Which of the 8 crystals of 5 elements has a formation energy of −3.28 eV/atom, to within 0.09 eV/atom? The formation energy is calculated for one candidate at a time with PBEsol in GPAW.

Values of volume per atom from earlier calculations are available for all candidates:

```
candidate            volume per atom (Å³)
CuAgHgPbS4 (I-4)                     23.2
LaLuTaNbO8 (P2)                      12.6
K2MnCdCu2S4 (P-4m2)                  20.6
AlInCdTe2S2 (C2)                     28.4
KLaHfSnO6 (F-43m)                    13.5
AlGaCdTe2S2 (C2)                     26.8
Zn3Al3Sb2AsSe3 (Cm)                  24.7
Rb2Ti2Cu2PN3 (Fmm2)                  18.3
```

Among crystals of 5 elements, a larger volume per atom has mostly gone with a higher formation energy in earlier results. The search uses this to decide which candidate to try.

The calculation for Rb2Ti2Cu2PN3, the first candidate, yields a formation energy of −0.62 eV/atom.

Too high. The next choice is LaLuTaNbO8, whose volume per atom of 12.6 Å³ is smaller, and it yields −3.23 eV/atom.

The value is close enough to −3.28 eV/atom, so this is the crystal required.